Finding a crystal with a target work function among films that contain tantalum

Which of 11 films that contain tantalum has a work function of 3.20 eV, within 0.07 eV? We calculate the work function one candidate at a time with PBEsol in the unnamed code. Earlier calculations give the mean nearest-neighbour distance of each candidate:

```
candidate           crystal structure                     film  mean nearest-neighbour distance (Å)
TaW2Si6(100)                     C2/m                    4.0 Å                                 2.43
TaSi3C4(11-20)                   P3m1                    4.7 Å                                 1.85
Ta5RuW4(110)                   P4/mmm                    6.8 Å                                 2.70
Ta8Au(110)                     I4/mmm                   13.6 Å                                 2.80
TaNbC(11-20)                        –   9 Å, Ta at the surface                                 2.12
Ta8Co(110)                     I4/mmm                   20.3 Å                                 2.73
Ta2NbV2Si2Ge2(001)                  –   13 Å, V at the surface                                 2.59
Ta2VC3(010)                      Immm                    6.5 Å                                 2.09
TaNbN2(110)                    Cmc2_1                    4.1 Å                                 2.07
TiTaSi2(010)                   Pmc2_1                   14.9 Å                                 2.46
HfTa2Si3C6(11-20)                   –  10 Å, Hf at the surface                                 1.92
```

For films that contain tantalum, earlier results link a larger mean nearest-neighbour distance to a larger work function in most cases. Candidates are picked with this in mind.

The calculation for Ta8Co(110), the first candidate, yields a work function of 4.89 eV. This is too high, so the next candidate has a smaller mean nearest-neighbour distance: HfTa2Si3C6(11-20), with 1.92 Å. It gives 3.16 eV. With this, the crystal that was looked for is found.